The aim is to find, among 9 crystals that contain magnesium, a crystal whose longitudinal speed of sound equals 5.4 km/s to within 0.1 km/s. Candidates are evaluated successively by PBEsol calculations with the unnamed plane-wave code. The mean nearest-neighbour distance of each candidate, known from earlier calculations, is listed below.

<table>
<tr><th>candidate</th><th>structure</th><th>mean nearest-neighbour distance (Å)</th></tr>
<tr><td>Mg2GaAgTe4</td><td>I-42m</td><td>2.69</td></tr>
<tr><td>MgMoO4</td><td>I4_1/a</td><td>1.86</td></tr>
<tr><td>Mg3ZnSe4</td><td>P-43m</td><td>2.50</td></tr>
<tr><td>MgZn2Hg2Te5</td><td>I-4m2</td><td>2.71</td></tr>
<tr><td>Mg2Cd2HgTe5</td><td>R3m</td><td>2.80</td></tr>
<tr><td>NaMgSb</td><td>P4/nmm</td><td>2.98</td></tr>
<tr><td>Mg2Zn2CdSe5</td><td>Imm2</td><td>2.51</td></tr>
<tr><td>MgCl2</td><td>Pnnm</td><td>2.48</td></tr>
<tr><td>Mg2TiO4</td><td>spinel</td><td>1.91</td></tr>
</table>

As earlier results for crystals that contain magnesium show, candidates whose mean nearest-neighbour distance is larger usually have a longitudinal speed of sound that is lower. The search is steered by this trend. For the first candidate, Mg2Cd2HgTe5, the calculation yields 3.2 km/s. With the result too low, MgCl2 is selected for its smaller mean nearest-neighbour distance (2.48 Å). Its calculated value is 5.2 km/s. The value lies below the target. The next candidate, Mg2TiO4, has a smaller mean nearest-neighbour distance of 1.91 Å and gives 8.6 km/s. The search ends without a crystal meeting the target of 5.4 km/s. Given the computed values and the selection rule, a suitable crystal should have a mean nearest-neighbour distance in the range 1.91 Å to 2.48 Å, yet no untried candidate lies in that range. The nearest value, 5.2 km/s, was obtained for MgCl2.